The question is which of 11 crystals that contain silicon reaches a minimum direct gap of 1.439 eV within 0.100 eV. Calculations with WC in Quantum ESPRESSO 7.5 address one candidate at a time. The calculations use structures relaxed earlier with PBE. For each candidate the mean atomic mass is known in advance:

| candidate | structure | mean atomic mass (u) |
|---|---|---|
| TiSiC2 | R3m | 25.0 |
| TiSi2O6 | C2/c | 22.2 |
| HfTiSi2O8 | I-4m2 | 34.2 |
| Si4GePbN8 | R3m | 36.0 |
| Si3GeO8 | Cmmm | 23.7 |
| ZrSi3O8 | C222 | 25.3 |
| SiO2 | P3_221 | 20.0 |
| HfSi2SnO8 | I-4m2 | 40.1 |
| Si5GeN8 | R-3m | 23.2 |
| MgSiAs2 | Pna2_1 | 50.6 |
| SnSiO4 | P2_1 | 35.1 |

The choice relies on earlier results for crystals that contain silicon: where the mean atomic mass is higher, the minimum direct gap is mostly smaller.

Candidate 1, SiO2: minimum direct gap 5.936 eV. Above target. MgSiAs2, whose mean atomic mass is higher at 50.6 u, gives 1.406 eV. This crystal matches the target of 1.439 eV. The search ends after two runs.